The question is which pressure brings the density of ZnPbS2 (R-3m) to 7.001 g/cm³, within 0.030 g/cm³. Each run uses PBEsol in CP2K. The search is limited to runs at 0, 2, 4 and 6 GPa.

The first run, at 2 GPa, gives 6.902 g/cm³. Because pressure raises the density, a value that is too low points to 6 GPa. That setting gives 7.211 g/cm³. The last two runs, joined by a straight line, point to about 3.3 GPa. 4 GPa is the closest available and gives 7.063 g/cm³. No available setting hits 7.001 g/cm³. The results for the neighbours 2 GPa and 4 GPa bracket it without either falling within tolerance. The best is 4 GPa at 7.063 g/cm³. Linear interpolation estimates about 3.2 GPa.